The question is which of 11 crystals that contain barium has a Debye temperature of 264.9 K, within 10.0 K. The Debye temperature is calculated with LDA in GPAW 26.7.0, one candidate at a time.

Each candidate has a known mean atomic mass. These values are listed here.

| candidate | mean atomic mass (u) |
|---|---|
| BaMg2As2 (P-3m1) | 67 |
| BaLiAs (P-6m2) | 73 |
| BaSrZrSnO6 (F-43m) | 53 |
| BaTiO3 (R3m) | 47 |
| BaIn3 (Cu3Au type) | 120 |
| BaPbO3 (cubic perovskite) | 79 |
| Ba2SnS3 (P-3m1) | 82 |
| Ba2PI (R-3m) | 108 |
| BaLiAs (P6_3/mmc) | 73 |
| BaSrNbAlO6 (F-43m) | 44 |
| BaNaAs (P-6m2) | 78 |

The choice of candidate relies on earlier results for crystals that contain barium. In those results, the Debye temperature is mostly lower where the mean atomic mass is higher.

Candidate one is BaNaAs. Its calculated Debye temperature is 192.5 K. The last result is too low. A lower mean atomic mass should help, so BaLiAs (P-6m2) (73 u) is calculated. It gives 262.4 K. The result is within the tolerance of the target. This crystal is the answer, found after two runs.